We search 10 crystals of space group C2/m for one with an effective hole mass of 0.148 mₑ, within 0.030 mₑ, and calculate the effective hole mass with r2SCAN in VASP 6.6.1 for one candidate at a time. We relax the crystal structures with r2SCAN+D3(BJ) before these calculations. Earlier calculations provide the minimum direct gap of each candidate, listed below.

| candidate | minimum direct gap (eV) |
|---|---|
| GaSe | 1.8 |
| AsPTe3 | 0.6 |
| ZrHf4Se10 | 1.1 |
| InSe | 1.6 |
| HfSn2S6 | 1.5 |
| Bi2Sb4Te3Se6 | 0.6 |
| WMoTeSe3 | 1.2 |
| ZrHf2Se2S4 | 1.2 |
| TiSn2S6 | 0.9 |
| ZrMo2O8 | 3.5 |

The search relies on earlier results for crystals of space group C2/m, in which a larger minimum direct gap mostly comes with a larger effective hole mass.

For WMoTeSe3, the first candidate, we get 1.088 mₑ. Too high. We therefore turn to AsPTe3, whose minimum direct gap is smaller at 0.6 eV, and obtain 0.131 mₑ. The result identifies this crystal as the one sought, which completes the search.